We search 10 crystals that contain zirconium for a bulk modulus of 173.78 GPa, allowing 6.00 GPa. One candidate at a time is calculated with SevenNet-0 in SevenNet.

From earlier calculations, the candidates have the following volumes per atom:

| candidate | structure | volume per atom (Å³) |
|---|---|---|
| Zr3Hf2Ti2N7 | C2/m | 11.4 |
| Zr4Hf2C3N3 | C2/m | 12.5 |
| Sc2Zr2O7 | Fd-3m | 12.5 |
| ZrHfTiN3 | I4mm | 11.3 |
| ZrRuPb2O6 | C2/m | 13.6 |
| ZrMn2 | cubic Laves | 14.5 |
| ZrSi5Ge3C3 | P3m1 | 16.4 |
| Sr2ZrNbO6 | P4/mmm | 14.3 |
| Zr2HfSi3O12 | P2 | 16.5 |
| Zr2AlC | P6_3/mmc | 17.6 |

Earlier results for crystals that contain zirconium show that those with a larger volume per atom mostly have a lower bulk modulus. This guides the choice of the next candidate. For the first candidate, ZrSi5Ge3C3, the result is 115.27 GPa. The result is too low. With a smaller volume per atom of 14.5 Å³, ZrMn2 is next and gives 173.02 GPa. That meets the tolerance. The search ends here after two runs.